An ionisation energy of 5.268 eV, within 0.100 eV, is wanted from one of 9 films that contain caesium. Calculations with LDA in CP2K test the candidates one after another. The structures were relaxed beforehand with PBE.

The band gap of every candidate is known from earlier calculations. The table lists them.

| candidate | crystal structure | film | band gap (eV) |
|---|---|---|---|
| CsTlICl(110) | P4mm | 14.1 Å | 2.88 |
| Cs2Rb2Se3S3(010) | Cm | 8.0 Å | 1.06 |
| Cs2CaZnBr6(110) | Fm-3m | 15.7 Å | 2.49 |
| CsRbGeF6(110) | F-43m | 12.7 Å | 5.60 |
| Cs2KScCl6(110) | Fm-3m | 15.7 Å | 3.63 |
| Cs2HgO2(110) | I4/mmm | 12.8 Å | 1.90 |
| Cs2SnCl6(111) | Fm-3m | 12.4 Å | 2.55 |
| Cs2SnI6(111) | Fm-3m | 13.9 Å | 0.26 |
| Cs6IClO2(11-20) | P-6m2 | 8.1 Å | 1.15 |

In films that contain caesium, a larger band gap tends to come with a higher ionisation energy. Earlier results show this, and it steers the next pick.

Cs6IClO2(11-20) is tried first. Its ionisation energy is 2.587 eV. This lies below the target. We move to a larger band gap and pick Cs2KScCl6(110) (3.63 eV). It gives 6.654 eV. Assuming a straight line through the last two results, the target lies at a band gap of about 2.78 eV. We pick CsTlICl(110), whose band gap of 2.88 eV is closest, and get 5.247 eV. This is the crystal we looked for.